For Ni3Se4 (C2/m), the share of Se replaced by S giving a lattice parameter a of 12.0244 Å, within 0.0100 Å, was sought. The runs used r2SCAN in the unnamed code. Runs were available for 0, 6.25, 12.5 and 25 %, and only for these.

The run at 0 % came first and yielded 12.0743 Å. The value from the first run was too high. That run had used an extreme setting, so all remaining settings lay on one side of it, and 12.5 % came next, giving 11.9696 Å.

Taking a straight line through the previous two runs, the target lay at about 6.0 %. 6.25 % was the nearest setting available and gave 12.0242 Å. The result lay within the tolerance of the target, so no further runs were made.